# A target band gap among crystals of space group Amm2 that contain chlorine

Using PBEsol in VASP 6.6.1, we work through 9 crystals of space group Amm2 that contain chlorine, one at a time, in search of a band gap of 1.2 eV within 0.1 eV.

Earlier calculations give the formation energy of each candidate, as the following table lists.

| candidate | formation energy (eV/atom) |
|---|---|
| Ba2BiSbCl2O4 | −2.16 |
| CsPbCl3 | −1.56 |
| Tl2BrCl | −0.92 |
| SnPbSb2Cl2O4 | −1.36 |
| Cs2CdSnBr5Cl | −1.38 |
| Cu2BrCl | −0.22 |
| SnPbSbCl | −0.26 |
| LiAuCl2 | −0.78 |
| K5PS4Cl2 | −1.29 |

The choice follows a trend from earlier results for crystals of space group Amm2 that contain chlorine: where the formation energy is higher, the band gap is mostly smaller.

1. We calculate Cu2BrCl first and obtain 0.0 eV.
2. The value falls short of the target, so we move to Tl2BrCl, whose formation energy of −0.92 eV/atom is lower. It gives 1.9 eV.
3. The last two results, joined by a straight line, point to a formation energy of about −0.66 eV/atom. Among the candidates left, LiAuCl2 with −0.78 eV/atom is nearest, and its result is 0.0 eV.

None of the untried candidates has a formation energy between −0.92 eV/atom and −0.78 eV/atom, the range in which the results so far and the search rule place the wanted crystal. The search therefore ends after three runs without finding it. The closest value belongs to Tl2BrCl, at 1.9 eV.